The task is to find a crystal with an electron affinity of 3.869 eV, within 0.070 eV, among 12 films that contain bismuth. Calculations run one by one with r2SCAN in VASP 6.6.1. The input structures had been relaxed with PBEsol first.

Earlier calculations give the band gap for every candidate. These values are listed here.

```
candidate        crystal structure                    film  band gap (eV)
Y2ScBiN4(11-20)                  –  8 Å, Bi at the surface           1.61
Sc2BiBrO4(101)              P4/mmm                   7.2 Å           3.24
KMg3Tl2Bi3(100)                  –  7 Å, Tl at the surface           0.47
CuBiTeO(100)                P4/nmm                   8.0 Å           0.24
KBiS2(11-20)                     –  10 Å, K at the surface           1.47
LaBiSe2O(101)               P4/nmm                   7.9 Å           0.27
GaInBiAs(11-20)                R3m                   8.8 Å           0.83
BiSbTe4(010)                  C2/m                   4.6 Å           0.54
CaMg2Bi2(11-20)              P-3m1                   9.5 Å           1.05
NaBiTe2(11-20)                 R3m                   7.9 Å           1.23
BiSbTe2S(010)                   Pm                  14.7 Å           0.69
AgBiPI(11-20)                  R3m                   8.1 Å           0.86
```

Earlier results for films that contain bismuth show a trend. Those with a larger band gap mostly have a smaller electron affinity. This guides the choice of the next candidate. Starting candidate: KBiS2(11-20), with 3.010 eV. That is too low. Next comes a crystal with a smaller band gap: BiSbTe2S(010), at 0.69 eV. It gives 4.297 eV. The two latest results on a straight line point to a band gap near 0.95 eV. Of the remaining crystals, AgBiPI(11-20) is closest, with 0.86 eV. It gives 4.199 eV. The result is above the target. NaBiTe2(11-20) has a larger band gap (1.23 eV) and is tried next. It gives 3.907 eV. This is the crystal the search was for. The search ends.